This entry searches 10 crystals of space group C2/m for one whose formation energy is -2.1851 eV/atom to within 0.0700 eV/atom. Candidates are calculated one after another with PET-MAD-S 1.6+D3(BJ), using UPET.

Earlier calculations give the mean nearest-neighbour distance of each candidate, as listed in the table below.

| candidate | mean nearest-neighbour distance (Å) |
|---|---|
| ScAuI4 | 2.9031 |
| K4AgAuP2 | 2.8546 |
| Sc5GaN6 | 2.1932 |
| Sb4Te3S3 | 2.7659 |
| Sc5AlN6 | 2.1687 |
| Bi2TeSeS | 2.9082 |
| ScAuCl4 | 2.5210 |
| ScAuBr4 | 2.6784 |
| As2Se3 | 2.4584 |
| HfPtSe4 | 2.5691 |

The choice is guided by earlier results for crystals of space group C2/m, in which the mean nearest-neighbour distance and the formation energy mostly rise together.

The first candidate is Sc5GaN6, with a calculated formation energy of -1.9548 eV/atom. As the result is too high, the search moves to a smaller mean nearest-neighbour distance and takes Sc5AlN6 (2.1687 Å), which comes out at -2.1387 eV/atom. This meets the target of -2.1851 eV/atom within the tolerance, so this crystal is the match, after two runs.